### Crystals of space group P4/m with a prescribed band gap

Calculations with PBE in GPAW, done one candidate at a time, are used to find which of 10 crystals of space group P4/m has a band gap of 1.387 eV within 0.080 eV.

Known values of the formation energy from earlier calculations are collected for all candidates here.

| candidate | formation energy (eV/atom) |
|---|---|
| Sr2HfPbO6 | -2.4873 |
| Y4InPd4Bi | -0.8849 |
| MgTa11Si8 | -0.5200 |
| Na2CuSbI6 | -0.6565 |
| Na2SnPbI6 | -0.8732 |
| Rb2CdSnI6 | -1.0455 |
| Y4AlPd4Bi | -0.8675 |
| Sr2ZrHfO6 | -3.3017 |
| Na2TaNbO6 | -2.5692 |
| Y4Pd4SiBi | -0.8367 |

Among crystals of space group P4/m, a higher formation energy has mostly gone with a smaller band gap in earlier results, and the search uses this to choose.

1. For Na2SnPbI6, the first candidate, the calculation gives 1.107 eV.
2. Since the result falls short of the target, Rb2CdSnI6 follows, its formation energy being lower at -1.0455 eV/atom. The result is 0.958 eV.
3. The rule of thumb fails for Rb2CdSnI6, whose result moved away from the target. The search continues with this in mind, as formation energy is not all that matters. With the result too low, Sr2HfPbO6 is chosen for its lower formation energy of -2.4873 eV/atom. It returns 1.362 eV.

The search ends here, since this crystal meets the target of 1.387 eV.